Let us find, among 11 crystals that contain calcium, one whose maximum zone-centre phonon frequency without LO shift is 326 cm⁻¹ within 20 cm⁻¹. We calculate the candidates one by one with MACE-MPA-0 in MACE 0.3.16. The table below gives the mean atomic mass of each candidate, which is known beforehand.

| candidate | structure | mean atomic mass (u) |
|---|---|---|
| BaCaHf2O6 | P4mm | 63 |
| CaGeCO | P3m1 | 35 |
| Ca8ZnCuO10 | R-3m | 30 |
| K2CaZrO4 | F-43m | 34 |
| Ca8MgCdSe10 | P3m1 | 62 |
| Ca3VAs2C | P-6m2 | 48 |
| CaZrGa2O6 | R32 | 37 |
| CaClF | P4/nmm | 32 |
| BaCaC2O6 | R-3m | 30 |
| BaCa3O4 | C2/m | 40 |
| CaLaMg4 | F-43m | 46 |

For crystals that contain calcium, earlier results show the mean atomic mass and the maximum zone-centre phonon frequency without LO shift mostly moving in opposite directions, so a higher mean atomic mass suggests a lower maximum zone-centre phonon frequency without LO shift. That guides our choice.

Our first calculation is for K2CaZrO4, and it gives a maximum zone-centre phonon frequency without LO shift of 857 cm⁻¹.

That's above the target. Next is Ca3VAs2C, whose mean atomic mass is higher at 48 u, and it gives 307 cm⁻¹.

So this crystal is the one we were looking for.